**Biaxial strain in the (001) plane needed for a given minimum direct gap in La2MgTiO6 (P2_1/c)**

At which biaxial strain in the (001) plane does La2MgTiO6 (P2_1/c) reach a minimum direct gap of 3.270 eV, within 0.010 eV? Runs with PBE in VASP 6.6.1 answer this. Runs are possible only at -3, -1.5, 0, +1.5 and +3 %.

The starting run, at 0 %, yields 3.197 eV.

Below target. One run does not show which way to go, so -3 % is tried next: 3.271 eV.

That meets the target of 3.270 eV within tolerance. Search closed after two runs.

For exactly 3.270 eV, interpolation gives about -2.96 %.